## Setting the band gap of GaN (zinc blende) through the choice of biaxial strain in the (110) plane

The task is to find the biaxial strain in the (110) plane that puts the band gap of GaN (zinc blende) at 2.8 eV, with a tolerance of 0.1 eV. We calculate with HSE12s, using the unnamed plane-wave code. The crystal structures were relaxed beforehand with r2SCAN, a different method from the one used here. The available settings are -1.2, 0, +1.2 and +2.4 %. There are no runs at any other setting.

The first run is at 0 % and gives 3.2 eV.

Too high, and one run alone gives no direction. At +2.4 % the result is 2.8 eV. Inside the tolerance. The search finishes after two runs.